Search among crystals of space group I-4m2 for a given formation energy

Which of 10 crystals of space group I-4m2 has a formation energy of -2.6808 eV/atom, within 0.1000 eV/atom? The formation energy is calculated for one candidate at a time with SevenNet-0 in SevenNet. The mean nearest-neighbour distance of each candidate is known from earlier calculations and is listed below.

| candidate | mean nearest-neighbour distance (Å) |
|---|---|
| ErAlP2O8 | 1.66 |
| TaAlSi2O8 | 1.69 |
| AlIn2Sb3 | 2.80 |
| InNiAu2 | 2.88 |
| AlIn2P3 | 2.49 |
| GaIn2As2P | 2.55 |
| Sc2GeTe2S2 | 2.71 |
| Al2GaAs3 | 2.48 |
| ScTaSi2O8 | 1.71 |
| CsKINO8 | 1.81 |

For crystals of space group I-4m2, earlier calculations indicate that the formation energy is mostly higher where the mean nearest-neighbour distance is larger. The selection of candidates follows this trend.

1. For CsKINO8, the first candidate, the formation energy comes out at -0.5376 eV/atom.
2. With the result above the target, TaAlSi2O8 follows, having a mean nearest-neighbour distance of 1.69 Å, which is smaller. Its result is -2.7282 eV/atom.

The result falls within the tolerance of the target, so this is the crystal being sought.